## Adjusting the share of Se replaced by S to obtain the required band gap in BiSbTe2Se (single layer)

Using VASP with LDA, a series of runs is made to locate the share of Se replaced by S at which the band gap of BiSbTe2Se (single layer) matches 0.74 eV to within 0.01 eV. It should be borne in mind that the workflow permits runs at 0, 33.3, 66.7 and 100 % alone.

The search begins at 33.3 %, where the value is 0.77 eV. The value is too high. With only one point there is no indication of direction, so a second run follows at 66.7 %, giving 0.80 eV. Since the value moved further from the target, the next run goes the other way, to 0 %. The result is 0.74 eV. The target is reached to within tolerance, and the search ends.